Using Quantum ESPRESSO with PBEsol, we search for the strain along [0001] under uniaxial stress at which the isotopically pure lattice thermal conductivity at 300 K of Al4C3 (R-3m) equals 24.74 W/(m K), allowing 0.10 W/(m K). Runs can be performed at 0, +0.75, +1.5 and +2.25 %, but not at any intermediate setting.

At 0 %, the first result is 26.29 W/(m K).

The first run used an end setting of the range and gave a value that is too high, so only settings on one side remain. We therefore continue with +1.5 %, which gives 24.79 W/(m K). That result meets the target of 24.74 W/(m K) within the tolerance, and we stop after two runs.